Among 8 films with (10-11) faces, a crystal with a surface energy of 1.67 J/m², within 0.03 J/m², was sought. Candidates were calculated one after another with EAM in LAMMPS 22 Jul 2025. The mean nearest-neighbour distance of each candidate was already known from earlier calculations and is listed below.

<table>
<tr><th>candidate</th><th>crystal structure</th><th>film</th><th>mean nearest-neighbour distance (Å)</th></tr>
<tr><td>AgAu4(10-11)</td><td>R-3m</td><td>9.9 Å</td><td>2.77</td></tr>
<tr><td>Al4Ni(10-11)</td><td>R-3m</td><td>4.9 Å</td><td>2.60</td></tr>
<tr><td>Fe3Ni2(10-11)</td><td>R-3m</td><td>9.9 Å</td><td>2.41</td></tr>
<tr><td>Al3Ni2(10-11)</td><td>R-3m</td><td>4.7 Å</td><td>2.47</td></tr>
<tr><td>Pd4Mo(10-11)</td><td>R-3m</td><td>4.7 Å</td><td>2.60</td></tr>
<tr><td>MgAl2(10-11)</td><td>P-3m1</td><td>10.1 Å</td><td>2.88</td></tr>
<tr><td>FeCu4(10-11)</td><td>R-3m</td><td>6.6 Å</td><td>2.45</td></tr>
<tr><td>Ru(10-11)</td><td>hcp</td><td>4.1 Å</td><td>2.63</td></tr>
</table>

In selecting candidates, I relied on the trend found earlier for films with (10-11) faces: those with a larger mean nearest-neighbour distance mostly showed a lower surface energy. The search began with Fe3Ni2(10-11), which gave 1.95 J/m². The value exceeded the target, and Al3Ni2(10-11), whose mean nearest-neighbour distance of 2.47 Å was larger, was calculated next. It gave 1.65 J/m². This crystal met the target within the tolerance, which concluded the search after two runs.